# The band gap of crystals of space group P2_1/c and the search for a given value

I searched 9 crystals of space group P2_1/c for a band gap of 3.20 eV, allowing 0.10 eV. The calculations were made with PBEsol in CP2K, one candidate after another. Before these calculations, the structures were relaxed with r2SCAN.

The mean atomic mass is already known for every candidate and is listed below:

| candidate | mean atomic mass (u) |
|---|---|
| HfZn2SiO6 | 43 |
| CuP2 | 42 |
| ZrHfO4 | 56 |
| HgP4 | 65 |
| AgP2 | 57 |
| Pd2SiGe | 78 |
| AuP2 | 86 |
| SiGeO4 | 27 |
| TaSeN | 91 |

For crystals of space group P2_1/c, earlier results indicate that the band gap is mostly smaller where the mean atomic mass is higher. The choice of candidates followed this.

The first calculation, for TaSeN, gave 0.00 eV. The result being too low, the next candidate was HfZn2SiO6, which has a lower mean atomic mass (43 u). It gave 3.23 eV. This is the crystal sought. The search took two runs in total.